This section describes a search among 9 crystals of space group I4/mcm that contain germanium for one whose formation energy equals -0.55 eV/atom, within 0.02 eV/atom. Each candidate is calculated individually with PET-OMAD-S in UPET. The volume per atom of each candidate is known from earlier calculations and is listed below.

```json
[
  {"candidate": "Ca5Ge3H", "volume per atom (Å³)": 23.2},
  {"candidate": "W5Ge3", "volume per atom (Å³)": 15.0},
  {"candidate": "V5Ge3", "volume per atom (Å³)": 13.4},
  {"candidate": "La3In4Ge", "volume per atom (Å³)": 27.3},
  {"candidate": "Hf2Ge", "volume per atom (Å³)": 18.8},
  {"candidate": "Sr5Ge3H", "volume per atom (Å³)": 27.8},
  {"candidate": "Ta5Ge3", "volume per atom (Å³)": 16.2},
  {"candidate": "Nb5Ge3", "volume per atom (Å³)": 16.3},
  {"candidate": "Mo5Ge3", "volume per atom (Å³)": 14.8}
]
```

For crystals of space group I4/mcm that contain germanium, previous results indicate that the formation energy is mostly lower where the volume per atom is larger. The next candidate is chosen on this basis.

The first candidate is Ca5Ge3H, whose formation energy comes out as -0.68 eV/atom.

Being below the target, this result points to a crystal with a smaller volume per atom. Nb5Ge3, whose volume per atom is 16.3 Å³, gives -0.55 eV/atom.

This crystal is therefore the one sought, and the search ends after two runs.